# Biaxial strain in the (001) plane required for a target minimum direct gap in CaF2 (fluorite)

This search determines the biaxial strain in the (001) plane that gives CaF2 (fluorite) a minimum direct gap of 7.062 eV within 0.020 eV. Each run is a PBEsol calculation in VASP. No runs can be made at settings other than -2.4, -1.2, 0, +1.2 and +2.4 %.

A first run at 0 % yields 7.466 eV.
Since the result is too high and the direction of change is unknown from one point, a run at +2.4 % is added. It yields 7.064 eV.
With this result the target of 7.062 eV is met within the tolerance, after two runs in total.